**Selecting crystals of space group P6_3mc that contain selenium by density**

Which of 9 crystals of space group P6_3mc that contain selenium has a density of 5.7 g/cm³, within 0.1 g/cm³? The density is calculated with PBE+D3(BJ) in GPAW, one candidate at a time.

The following table gives the known mean atomic mass of every candidate.

```
candidate  mean atomic mass (u)
HgCdSe2                   117.7
TiSeS                      53.0
GaInSeS                    73.9
NbTeSe                     99.8
ZnSe                       72.2
GaSe                       74.3
ReTeSe                    130.9
MgHgSe2                    95.7
GaTlTeSe                  120.2
```

Among crystals of space group P6_3mc that contain selenium, a higher mean atomic mass has mostly gone with a higher density in earlier results, and the search uses this as a guide.

We start with NbTeSe: 7.1 g/cm³.

To bring the value down, GaSe is chosen for its lower mean atomic mass of 74.3 u. It yields 5.0 g/cm³.

That is too low, so a crystal with a higher mean atomic mass comes next: MgHgSe2, with a mean atomic mass of 95.7 u. It gives 5.7 g/cm³.

This is the crystal the search was looking for.